## Selecting from crystals that contain antimony by basal-plane phonon-limited resistivity at 300 K

The task is to find, among 12 crystals that contain antimony, a crystal whose basal-plane phonon-limited resistivity at 300 K is 13.7 μΩ cm, to within 1.0 μΩ cm. Each candidate is calculated in turn with r2SCAN in the unnamed code. We begin with what is already known. Earlier calculations provide the Drude plasma energy for every candidate, and these values are collected here.

| candidate | structure | Drude plasma energy (eV) |
|---|---|---|
| TaSiSb | P4/nmm | 2.47 |
| SnSb | I4mm | 6.86 |
| Lu3Sb2S | P-3m1 | 3.53 |
| In2Ni2SnSb | P-4m2 | 4.86 |
| Al2SbP | R-3m | 6.41 |
| NiSb | NiAs type | 6.42 |
| NiAuSnSb | P3m1 | 5.91 |
| Y3Sb2S | P-3m1 | 3.36 |
| Sc3Sb2S | P-3m1 | 3.23 |
| La3Sb2S | P-3m1 | 2.86 |
| In2Cu2SnSb | P-4m2 | 6.57 |
| ScHfSb | P4/nmm | 3.41 |

The choice is guided by earlier results for crystals that contain antimony. In these, a higher Drude plasma energy mostly comes with a lower basal-plane phonon-limited resistivity at 300 K.

Our first choice is NiSb, and its basal-plane phonon-limited resistivity at 300 K turns out to be 7.7 μΩ cm. That is too low, so the next candidate should have a lower Drude plasma energy: NiAuSnSb, at 5.91 eV. It gives 10.9 μΩ cm. As the value falls short of the target, a crystal with a lower Drude plasma energy is chosen next. This is In2Ni2SnSb, at 4.86 eV, and the result is 14.2 μΩ cm. That is close enough to 13.7 μΩ cm, and the search ends with this crystal.